Choice of the pressure for a given lattice parameter c of BaCd2S3 (Cmmm)

This section finds the pressure that gives BaCd2S3 (Cmmm) a lattice parameter c of 3.9877 Å. The tolerance is 0.0100 Å. PBEsol calculations in VASP 6.6.1 are used. The choice of setting is limited to 0, 1, 2 and 4 GPa.

First run: 0 GPa, giving 4.1450 Å.

The value so far is too high. Since pressure usually shortens the lattice parameters, the next setting is 2 GPa. It gives 3.9824 Å. This lies within the tolerance. The search stops here, after two runs.